The aim is to find the pressure that brings the volume per atom of Mn3CdTe4 (P-3m1) to 24.525 Å³, within 0.100 Å³. This is done by a sequence of calculations with PBE in SIESTA 5.4.2. The settings open to calculation are restricted to 0, 1.5, 3, 4.5 and 6 GPa.

A value of 25.586 Å³ results from the first run, at 0 GPa.

The value obtained so far is too high. Since pressure lowers the volume per atom, the next run is made at 1.5 GPa, which gives 24.841 Å³.

The direction of the last step was correct, but its size was too small. At 3 GPa, further along, 24.287 Å³ is obtained.

No setting meets the tolerance. The settings 1.5 GPa and 3 GPa are neighbours, and their results enclose the target of 24.525 Å³ without either coming close enough. Of the two, 3 GPa comes closest, giving 24.287 Å³. Interpolating linearly between them, the target would be reached at about 2.4 GPa.